### Finding the biaxial strain in the (100) plane at which TaBe12 (I4/mmm) reaches a target density

The aim of this search is to find the biaxial strain in the (100) plane at which the density of TaBe12 (I4/mmm) reaches 4.027 g/cm³, within 0.010 g/cm³. Each setting is checked by a calculation with CHGNet 0.3.0 in the chgnet package. Runs are possible only at the following settings: 0, +1.5, +3 and +4.5 %.

The search begins at 0 %, where the calculation gives 4.270 g/cm³. It is known that stretching a crystal usually lowers its density. With the value so far too high, the workflow continues on the side this indicates and calculates +1.5 %, which yields 4.192 g/cm³. A linear estimate based on the last two runs gives about +4.7 %, and the run at the nearest available setting, +4.5 %, results in 4.028 g/cm³. This result lies within the tolerance around the target of 4.027 g/cm³, so the search stops here after three runs.